At what pressure does the lattice parameter b of Zn4Te2SeS (Amm2) come to 8.18 Å, within 0.02 Å? Calculations with PET-OMat-S+D3(BJ) in UPET 0.3.1 provide the answer. Only a fixed set of settings could be run, namely 0, 2, 4 and 6 GPa.

My first calculation was made at 0 GPa and gave 8.23 Å. The last result was too high, and because pressure usually shortens the lattice parameters, the following run used 2 GPa. It returned 8.15 Å. The search ended without a match. The target of 8.18 Å falls between the results for the neighbouring settings 0 GPa and 2 GPa, but both lie outside the tolerance. I report 2 GPa as the closest, at 8.15 Å, and linear interpolation places the target near 1.3 GPa.